The aim is to find the thickness of a film with (001) faces that brings the mean nearest-neighbour distance of SrCaGe (Pnma) to 3.079 Å within 0.004 Å. We calculate this with SevenNet-l3i5 in SevenNet 0.13.0. We compute this quantity only at 4.6, 9.2, 13.8 and 18.4 Å.

The search begins at 18.4 Å, which yields 3.095 Å.

Because the first run sits at an extreme setting and its value exceeds the target, every remaining candidate lies on one side. The next run uses 13.8 Å and yields 3.077 Å. This result lies within the tolerance, and the search ends.